The goal is a density of states near the Fermi level of 0.42 states/eV per atom, within 0.02 states/eV per atom, among 10 films that contain niobium. We calculate candidates one by one with PBEsol in Quantum ESPRESSO. For each candidate, we already know the mean nearest-neighbour distance from previous calculations. The table collects these values.

```
candidate       crystal structure                    film  mean nearest-neighbour distance (Å)
HfNbO4(100)               P-42_1m                   7.2 Å                               1.9426
NbW(100)                     Cmmm                   9.6 Å                               2.6932
Nb2GeAsP2(100)                  –  8 Å, Ge at the surface                               2.4051
TiNbSiGe(100)                   –  7 Å, Nb at the surface                               2.4813
NbP(11-20)                WC type                   6.6 Å                               2.4615
NbMoN2(11-20)               P-6m2                   4.4 Å                               2.0159
Nb2SbAsP2(100)                  –  8 Å, Sb at the surface                               2.4738
NbVS4(010)                   Cmmm                  16.6 Å                               2.3030
TaNbRu2(110)               P4/mmm                   8.6 Å                               2.6259
TiNbO4(100)                  Cmmm                   9.9 Å                               1.9175
```

The choice of candidates follows earlier results for films that contain niobium, in which those with a larger mean nearest-neighbour distance mostly show a higher density of states near the Fermi level.

The first candidate is NbP(11-20), and its density of states near the Fermi level comes out as 0.64 states/eV per atom. This is too high, so we move to a crystal with a smaller mean nearest-neighbour distance: NbVS4(010), with 2.3030 Å. It gives 0.61 states/eV per atom. We need a lower result, so we take NbMoN2(11-20), with a smaller mean nearest-neighbour distance of 2.0159 Å. The calculation gives 0.69 states/eV per atom. NbMoN2(11-20) moves the result away from the target, which shows the limits of the mean nearest-neighbour distance as a guide. Since the value is too high, we try TiNbO4(100), which has a smaller mean nearest-neighbour distance (1.9175 Å). It gives 0.43 states/eV per atom. This is the crystal we look for, and no further candidates are needed.